Finding the biaxial strain in the (001) plane at which Ti3Co2Ni2Si5 (Pmm2) reaches a target volume per atom

At what biaxial strain in the (001) plane is the volume per atom of Ti3Co2Ni2Si5 (Pmm2) 14.261 Å³, to within 0.020 Å³? We find out with MACE-MPA-0 calculations in MACE. Runs are possible only at 0, +1, +2 and +3 %.

Starting at 0 %, the calculation returns 14.137 Å³. The value so far is too low. Since stretching a crystal usually gives it more volume, the next run uses +2 %. It gives 14.387 Å³.

A straight line through the last two results puts the target at roughly +1.0 %. At +1 %, the nearest setting available, the value is 14.257 Å³. The value falls within the tolerance. No further run is needed.

Here are the runs, listed in the order in which they were carried out.

```
strain (%)  volume per atom (Å³)
0                         14.137
2                         14.387
1                         14.257
```